**Mg (hcp): Fermi velocity as a function of biaxial strain in the (0001) plane**

Which biaxial strain in the (0001) plane gives Mg (hcp) a Fermi velocity of 10.38 ×10⁵ m/s? The tolerance is 0.01 ×10⁵ m/s. Runs with r2SCAN in VASP 6.6.1 settle this. Each run must use one of the settings 0, +1, +2 and +3 %.

Starting at 0 % gives a value of 10.50 ×10⁵ m/s. The first setting tried was the outermost one available. The value it produced was too high. Only one direction is left open. The next run uses +2 % and returns 10.30 ×10⁵ m/s.

By a linear estimate, the target lies near +1.2 %. The next run uses +1 %, which is nearest. It gives 10.39 ×10⁵ m/s. With 10.39 ×10⁵ m/s, the run at +1 % lies within the tolerance. The search is complete after three runs.